We look for the pressure at which SnPb4Se2S3 (I4/mmm) has a mean nearest-neighbour distance of 2.90 Å. A deviation of up to 0.01 Å is accepted. The calculations use PBEsol in Quantum ESPRESSO 7.5. We can run calculations at the following settings only: 0, 1, 2 and 4 GPa.

We begin with a run at 0 GPa. This gives 2.93 Å.

The current value is too high. From physics, pressure usually brings the atoms closer together. The search therefore moves to 1 GPa. This run gives 2.92 Å.

The value moved toward the target without reaching it. The search continues in the same direction at 2 GPa. It yields 2.90 Å.

This is within the tolerance of the target. The search stops here.